Calculations with PBEsol in GPAW 26.7.0 search 12 films with (110) faces for a maximum atomic spin moment of 1.11 μB, within 0.10 μB. One candidate is calculated at a time. The calculations used structures relaxed beforehand with PBE.

The table lists the candidates with their density of states near the Fermi level. The values come from earlier calculations.

| candidate | crystal structure | film | DOS within 0.2 eV of the Fermi level (states/eV per atom) |
|---|---|---|---|
| HfCoSi(110) | – | 8 Å, Co at the surface | 0.8 |
| Al2CoRh(110) | P4/mmm | 4.2 Å | 1.0 |
| ZnFeNi2(110) | – | 8 Å, Fe at the surface | 0.7 |
| MnFe2Co(110) | P4mm | 4.0 Å | 1.1 |
| MnO(110) | – | 9 Å, Mn at the surface | 0.6 |
| VCo2Sn(110) | Heusler | 4.3 Å | 1.2 |
| NiPt(110) | – | 12 Å, Pt at the surface | 1.6 |
| Mn2RuSi(110) | F-43m | 4.1 Å | 0.8 |
| Mn2CdO3(110) | – | 9 Å, Cd at the surface | 0.6 |
| FeCoB(110) | Fmmm | 5.4 Å | 0.9 |
| FeRh(110) | CsCl type | 10.6 Å | 0.9 |
| AlCo2Pt(110) | – | 8 Å, Pt at the surface | 1.3 |

For films with (110) faces, earlier results link a higher density of states near the Fermi level with a smaller maximum atomic spin moment in most cases. The choice of the next candidate followed this rule.

The search begins with MnO(110), which gives 4.23 μB.

The result is too high. The next crystal, VCo2Sn(110), has a higher density of states near the Fermi level of 1.2 states/eV per atom. It yields 0.50 μB.

A straight line through the last two results puts the target at a density of states near the Fermi level of about 1.1 states/eV per atom. Of the remaining candidates, MnFe2Co(110) comes nearest, with 1.1 states/eV per atom. It gives 3.66 μB.

Of the values computed in three runs, the one for VCo2Sn(110) (0.50 μB) came closest. By those results and the search rule, the wanted crystal should have a density of states near the Fermi level between 1.1 states/eV per atom and 1.2 states/eV per atom. No untried candidate falls there, so the search ends without a result.